Task: find the strain along [001] under uniaxial stress at which GaIn4Sb5 (Imm2) has a volume per atom of 33.271 Å³, within 0.020 Å³. The runs use PET-OMAD-S in UPET. We can run the calculation at -2.4, -1.2, 0, +1.2 and +2.4 % only.

We begin at -1.2 % and get 33.201 Å³. At this point the value is too low. The next setting follows from a known fact: stretching a crystal usually gives it more volume. So we take +1.2 %. This gives 33.428 Å³.

Draw a straight line through the last two results. It meets the target near -0.5 %. So the next run is at 0 %, which gives 33.319 Å³. The search ends without a match. 33.271 Å³ falls between the results of the neighbouring settings -1.2 % and 0 %, but neither is within the tolerance. The closest is 0 %, at 33.319 Å³. Interpolating in a straight line gives about -0.5 %.